Search among films that contain niobium for a target density of states near the Fermi level

A crystal with a density of states near the Fermi level of 0.77 states/eV per atom, within 0.03 states/eV per atom, is sought among 11 films that contain niobium. One candidate at a time is calculated with PBE in Quantum ESPRESSO 7.5. The table below gives the mean nearest-neighbour distance of each candidate. All values come from earlier calculations.

| candidate | crystal structure | film | mean nearest-neighbour distance (Å) |
|---|---|---|---|
| Nb2GeSe(100) | Imm2 | 6.9 Å | 2.5722 |
| NbAl3Pt2(110) | Pmc2_1 | 7.4 Å | 2.4992 |
| NbSi2(0001) | P6_422 | 8.8 Å | 2.5815 |
| Ti2NbN3(100) | C2/m | 19.4 Å | 2.0989 |
| NbC(0001) | P6_3/mmc | 4.4 Å | 2.1488 |
| NbAl2Ru3(10-10) | P-3m1 | 3.8 Å | 2.5314 |
| NbPd3(100) | I4/mmm | 3.9 Å | 2.6398 |
| Ta2NbGe6(001) | C222 | 6.8 Å | 2.6582 |
| Nb3Te4(0001) | P6_3/m | 3.6 Å | 2.7515 |
| TiTaNbC3(110) | I4mm | 6.7 Å | 2.1381 |
| Ti2Nb5(001) | – | 12 Å, Ti at the surface | 2.8088 |

The choice of candidates is guided by earlier results for films that contain niobium. In these, the density of states near the Fermi level is mostly higher when the mean nearest-neighbour distance is larger.

For Ti2NbN3(100), the first candidate, the density of states near the Fermi level is 0.44 states/eV per atom. The value lies below the target. The next choice is NbAl3Pt2(110), with a larger mean nearest-neighbour distance of 2.4992 Å. It gives 0.53 states/eV per atom. Too low a result calls for a larger mean nearest-neighbour distance. The candidate Ta2NbGe6(001), at 2.6582 Å, gives 0.95 states/eV per atom. From a straight line through the last two results, the target lies at a mean nearest-neighbour distance of about 2.5901 Å. The next candidate is NbSi2(0001), with 2.5815 Å. Its result is 0.79 states/eV per atom. The crystal therefore meets the target. No further candidates were examined.